At which biaxial strain in the (0001) plane does the volume per atom of SiGe (R-3m) reach 21.30 Å³, within 0.07 Å³? This is answered by calculations with PBE in VASP. We can perform runs at -2, -1, 0, +1 and +2 %, but at no other settings.

The first run, at 0 %, gives 21.97 Å³. The value so far is too high. Since stretching a crystal usually gives it more volume, the next run moves to -2 %, which gives 21.26 Å³. With this the target of 21.30 Å³ is met within the tolerance, and the search is complete.